Using LAMMPS 22 Jul 2025 with Tersoff, the Debye temperature is calculated for one candidate at a time, to find which of 8 crystals that contain silicon has a value of 484.22 K, within 6.00 K.

For each candidate, the mean nearest-neighbour distance has been calculated before, and the values are given in the table below.

| candidate | structure | mean nearest-neighbour distance (Å) |
|---|---|---|
| SiGe | P-3m1 | 2.38 |
| SiGe11 | Cm | 2.43 |
| SiGe3 | P-4m2 | 2.42 |
| Si13Ge | R3m | 2.35 |
| Si7Ge3 | Cm | 2.37 |
| SiGe | zinc blende | 2.40 |
| SiGe9 | I-4m2 | 2.44 |
| Si9Ge | Imm2 | 2.36 |

For crystals that contain silicon, previous calculations suggest that a larger mean nearest-neighbour distance usually goes together with a smaller value of the Debye temperature. The search made use of this trend.

Starting with SiGe (P-3m1), the Debye temperature comes out as 450.69 K.

Since the result is below the target, a crystal with a smaller mean nearest-neighbour distance is chosen next. This is Si9Ge, whose mean nearest-neighbour distance is 2.36 Å, and it gives 540.03 K.

The last two results give a straight line. The target lies at a mean nearest-neighbour distance of about 2.37 Å. Of the candidates left, Si7Ge3 is closest (2.37 Å). It gives 486.68 K.

This result is close enough to the target of 484.22 K, so the search ends with this crystal after three runs.